### Search over the strain along [001] under uniaxial stress for a specified volume per atom in VO2 (rutile)

At what strain along [001] under uniaxial stress does the volume per atom of VO2 (rutile) reach 9.82 Å³, to within 0.01 Å³? This is answered with a series of PBE calculations in VASP 6.6.1. Calculations can be carried out only at -3.6, -2.4, -1.2 and 0 %, so any answer is restricted to these settings.

A first calculation at 0 % returns 9.98 Å³. At this point the result is too high. It is known that stretching a crystal usually gives it more volume, so the search moves to −2.4 %, obtaining 9.87 Å³. A straight line through the last two runs reaches the target at about −3.5 %. The nearest available setting is −3.6 %, which gives 9.81 Å³. The result is close enough to 9.82 Å³, and the search stops here after three runs.